### Strain normal to the plane of CsKH2F4 (I422) as a function of biaxial strain in the (001) plane, and where it meets the target

The task was to find, by calculation with PET-OMAD-S in UPET, the biaxial strain in the (001) plane at which CsKH2F4 (I422) has a strain normal to the plane of 0.5 % within 0.1 %. Keep in mind that we can run it at -1.5, -0.75, +0.75 and +1.5 %, and at no other setting.

The first setting tried was +1.5 %, and it gave -1.0 %.

Up to now the value is too low. It is known that a crystal that is stretched in a plane usually gets thinner across it. Following that, the search moves on to +0.75 %, where the result is -0.5 %.

Going by a straight line through the last two points, the target should be reached near -0.75 %. The nearest available setting, -0.75 %, gave 0.5 %.

This result is close enough to 0.5 %, so no further runs are needed. The search took three runs in total.